We have 12 crystals that contain phosphorus and want one whose minimum direct gap is 1.57 eV, give or take 0.05 eV. We calculate the minimum direct gap for one candidate after another with LDA (VWN) in FLEUR. We don't relax the structures in these runs. That step uses PBEsol, a different method, and happens first. The table gives the mean atomic mass of each candidate, which we know from the start:

```
candidate          mean atomic mass (u)
GaInAsP (R3m)                     72.61
Ga2AsP (R3m)                      61.34
AlIn2AsP2 (I-4m2)                 65.58
Al3AsP2 (I-4m2)                   36.30
Ba2BiPO6 (Fm-3m)                  61.06
AlInP2 (P-4m2)                    50.94
AlGaAsP (R3m)                     50.65
Ga2InP3 (I-4m2)                   57.86
GaInP2 (R3m)                      61.62
GaBP2 (P3m1)                      35.62
Al2InP3 (I-4m2)                   43.62
KAg2PS4 (I-42m)                   51.76
```

Here the mean atomic mass helps us. For crystals that contain phosphorus, earlier results show that a higher mean atomic mass mostly means a smaller minimum direct gap, so we pick candidates accordingly.

We try GaInAsP first and find 0.18 eV. Too low. We move to a lower mean atomic mass and take AlInP2, whose mean atomic mass is 50.94 u. It gives 1.57 eV. That is the one we want, so we stop the search after two runs.